Goal: a mean nearest-neighbour distance of 1.8718 Å for CoPdO2 (R-3m), within 0.0010 Å, by varying the thickness of a film with (11-20) faces. All runs use PET-OMAD-S in UPET. Calculations can be run at 4.2, 5.6, 7 and 8.4 Å and at no other settings.

The first run, at 4.2 Å, gives 1.8552 Å.
The first run was made at an end of the range, and its value falls short of the target. This leaves settings on one side only, and 5.6 Å, run next, gives 1.8599 Å.
The last step went the right way but not far enough, so the next run is at 7 Å, further on. It gives 1.8713 Å.
The result lies within the tolerance of the target, and the search stops after three runs.

The following table gives every run in order of execution.

```
thickness (Å)	mean nearest-neighbour distance (Å)
4.2	1.8552
5.6	1.8599
7	1.8713
```